### Determination of the thickness of a film with (110) faces at which CuAu (P4/mmm) attains a prescribed mean nearest-neighbour distance

For CuAu (P4/mmm), the thickness of a film with (110) faces is sought at which a mean nearest-neighbour distance of 2.6122 Å is obtained, with a tolerance of 0.0020 Å. All runs were carried out with PBEsol in VASP. Runs can be carried out at 4, 8, 12 and 16 Å and at no other settings.

The first calculation, at 12 Å, gives 2.6546 Å.
The result exceeds the target. The direction of change cannot be inferred from one run alone, so a second run is made at 4 Å. It gives 2.6134 Å.
The target value, 2.6122 Å, is thus reached within the tolerance, and the search was stopped.